# Which share of Si replaced by Ge brings the volume per atom of PdSi (Pnma) to its target value

We have been determining, by calculation with PBEsol in the unnamed code, which share of Si replaced by Ge gives PdSi (Pnma) a volume per atom of 14.5 Å³ to within 0.1 Å³. The set of settings we were able to run comprises 0, 25, 50, 75 and 100 % and nothing else.

The first run, at 75 %, gave 15.5 Å³. That was higher than wanted, but one run could not show which way to go, so we probed at 100 % as well and found 15.8 Å³.

The last step went the wrong way, so we moved to the other side, to 25 %, which gave 14.9 Å³. That step was in the right direction but fell short, and going on to 0 % gave 14.5 Å³. This brought the search to an end after four runs: the setting 0 % gives 14.5 Å³, as close to 14.5 Å³ as required.

To close this part of the report, the table below sets out each run in the order in which it was made.

| share replaced (%) | volume per atom (Å³) |
|---|---|
| 75 | 15.5 |
| 100 | 15.8 |
| 25 | 14.9 |
| 0 | 14.5 |